We search 9 crystals that contain sulfur for one with a band gap of 1.8 eV to within 0.1 eV, running PBEsol+D3(BJ) calculations in SIESTA one candidate at a time. We took structures that had already been relaxed with r2SCAN.

We already have the mean atomic mass for all candidates, as listed below.

```
candidate,mean atomic mass (u)
AlAgTeS (Cc),73.6
LaSO (Cmce),62.3
AlAgTeS (P1),73.6
GaInS3 (R3c),56.1
AlAgTeS (C2),73.6
AlAgTeS (I2_12_12_1),73.6
Na3SbS4 (I-43m),39.9
InCdSbS (R3m),95.3
Cd4HgS5 (R3m),81.1
```

Among crystals that contain sulfur, a higher mean atomic mass has mostly gone with a smaller band gap in earlier results, which helps us decide what to try.

For AlAgTeS (C2), the first candidate, we obtain 1.2 eV. The value falls short, so we look for a lower mean atomic mass. GaInS3 has 56.1 u and gives 0.2 eV. The rule of thumb does not hold for GaInS3, whose result moved away from the target. Other factors besides the mean atomic mass matter, so we carry on. We need to go up, so we try a lower mean atomic mass: Na3SbS4 at 39.9 u, which gives 1.9 eV. With this result within the tolerance, we have found our crystal after three runs in total.